# Picking a crystal from crystals that contain barium by its formation energy

In this example we had 13 crystals that contain barium and wanted to find one with a formation energy of -0.518 eV/atom, within 0.100 eV/atom. We calculated the formation energy with PBE in Quantum ESPRESSO, one candidate at a time.

We began by looking up the volume per atom of each candidate, which earlier calculations had already provided. These values are collected here.

<table>
<tr><th>candidate</th><th>structure</th><th>volume per atom (Å³)</th></tr>
<tr><td>Ba2CoReO6</td><td>Fm-3m</td><td>13.494</td></tr>
<tr><td>Ba6SiGeO10</td><td>I-42m</td><td>17.577</td></tr>
<tr><td>Ba2SrTi3O9</td><td>Cmmm</td><td>12.693</td></tr>
<tr><td>Ba3CaTi4O12</td><td>Im-3m</td><td>12.729</td></tr>
<tr><td>BaHfSiCl</td><td>R3m</td><td>26.946</td></tr>
<tr><td>Ba2CaZr3O9</td><td>Amm2</td><td>14.899</td></tr>
<tr><td>Ba2LaAg3O7</td><td>Pmmm</td><td>16.455</td></tr>
<tr><td>BaSrF4</td><td>P4/mmm</td><td>18.621</td></tr>
<tr><td>BaCu2O2</td><td>I4_1/amd</td><td>17.070</td></tr>
<tr><td>CsBaSb4</td><td>Pm</td><td>41.094</td></tr>
<tr><td>Ba2SnS4</td><td>Ama2</td><td>31.122</td></tr>
<tr><td>BaTi2PbO6</td><td>Pmm2</td><td>14.072</td></tr>
<tr><td>Ba2ZrTaO6</td><td>P4/mmm</td><td>14.576</td></tr>
</table>

We used a trend seen in earlier results for crystals that contain barium: those with a larger volume per atom mostly had a higher formation energy. This guided which candidate we picked.

As the first candidate we took Ba2SnS4. The result was -1.455 eV/atom.

We were below the target. Following the rule of thumb, we tried CsBaSb4, whose volume per atom of 41.094 Å³ is larger. The result was -0.510 eV/atom.

The value lay within the tolerance, so this crystal was the one, and the search was complete after two runs.